Among 8 crystals that contain gallium, one is to be found whose band gap equals 0.63 eV within a tolerance of 0.04 eV. The candidates are calculated one after another, with r2SCAN+D3(BJ) in VASP.

Earlier calculations give the formation energy of the candidates, which is tabulated below.

| candidate | formation energy (eV/atom) |
|---|---|
| GaInSeS (P-6m2) | −0.71 |
| GaBiTeSe2 (R3m) | −0.35 |
| GaIn3TeSe3 (Pm) | −0.58 |
| Ga8Se7S (Pm) | −0.69 |
| Ga4TeSe3 (P2/m) | −0.60 |
| Ga4TeSe3 (Cm) | −0.60 |
| GaBi5Te5Se4 (P3m1) | −0.31 |
| GaAlP2 (Cm) | −0.61 |

For crystals that contain gallium, earlier results indicate that the band gap is mostly smaller where the formation energy is higher. This trend is used in choosing the next candidate.

A first calculation is made for GaBiTeSe2, giving 0.36 eV. As the result is too low, GaIn3TeSe3 is taken next, its formation energy of −0.58 eV/atom being lower. The calculation gives 0.66 eV. This crystal meets the target within the tolerance, and no further candidates are examined after two runs.